Goal: a lattice parameter c of 12.432 Å for WSe2 (P6_3/mmc), within 0.030 Å, by tuning the pressure. Calculations: PBE+D3(BJ) in VASP. I can only run the calculations at 0, 1.5, 3 and 6 GPa.

Starting at 0 GPa, I get 12.790 Å. So far the result is too high. I know that pressure usually shortens the lattice parameters, so the next setting to try was 1.5 GPa. It gave 12.581 Å. By a straight line through the last two results, the target lies at about 2.6 GPa. I ran the nearest setting, 3 GPa, and got 12.430 Å. That matches 12.432 Å within tolerance. Done.